# Matching a required band gap within crystals of two elements

Which of 13 crystals of two elements has a band gap of 8.167 eV, within 0.300 eV? The band gap is calculated with optB86b-vdW in VASP 6.6.1, one candidate at a time. Geometries come from a prior relaxation with r2SCAN+D3(BJ). Known mean atomic mass of the candidates:

| candidate | structure | mean atomic mass (u) |
|---|---|---|
| HfS2 | CdI2 type | 81 |
| CF4 | C2/c | 18 |
| PtPb2 | P31m | 203 |
| SnF4 | C2/c | 39 |
| TiS2 | P6_3mc | 37 |
| NbS2 | Cmcm | 52 |
| GeF4 | C2/c | 30 |
| PtSb2 | P-3m1 | 146 |
| SiF4 | C2/c | 21 |
| Te2C | R-3c | 89 |
| NbTe2 | C2/m | 116 |
| PtP2 | CdI2 type | 86 |
| InSe | P6_3mc | 97 |

Within crystals of two elements, earlier results show mean atomic mass and band gap mostly moving in opposite directions, a higher mean atomic mass with a smaller band gap. This guides the search.

1. The first candidate is Te2C, with a band gap of 1.026 eV.
2. The value falls short of the target, so the next candidate has a lower mean atomic mass. CF4, at 18 u, gives 9.546 eV.
3. Following a linear estimate, the target should lie at a mean atomic mass of about 29 u. No remaining crystal is closer to this than GeF4, at 30 u. Its result is 5.726 eV.
4. The last two results, joined by a straight line, suggest a mean atomic mass of about 22 u. The nearest candidate still available is SiF4 at 21 u. It gives 8.007 eV.

This is within the tolerance, and the search stops at this crystal after four runs.